## Finding the thickness of a film with (111) faces that gives CdF2 (fluorite) the desired electron affinity

Calculations with PBE in GPAW were used to determine at which thickness of a film with (111) faces the electron affinity of CdF2 (fluorite) comes to 5.243 eV, within 0.007 eV. Runs are available at 6.3, 9.5, 12.7 and 15.8 Å and at no other settings, which means the setting in question can only be one of these.

A first calculation at 9.5 Å yields 5.172 eV. Since the value is too low and one run cannot indicate the direction, a second calculation is carried out at 6.3 Å, with a result of 5.098 eV.

The last step went the wrong way, so the next run is placed on the other side, at 12.7 Å, and gives 5.213 eV. The result moved toward the target without reaching it, so the search goes on to 15.8 Å, where the value is 5.239 eV. The result is within the tolerance of the target, which concludes the search.